Which biaxial strain in the (001) plane gives CoF2 (rutile) the wanted density

I want to know at which biaxial strain in the (001) plane the density of CoF2 (rutile) reaches 4.70 g/cm³, within 0.01 g/cm³. I answer this with PBEsol calculations in GPAW. The available runs cover -4.5, -3, -1.5 and 0 % and nothing in between.

Starting at -3 %, I obtain 4.85 g/cm³.
At this point the value was too high, and it is known that stretching a crystal usually lowers its density. Following that, I tried 0 %, which gave 4.70 g/cm³.
This lies close enough to the target of 4.70 g/cm³, and I stopped after two runs.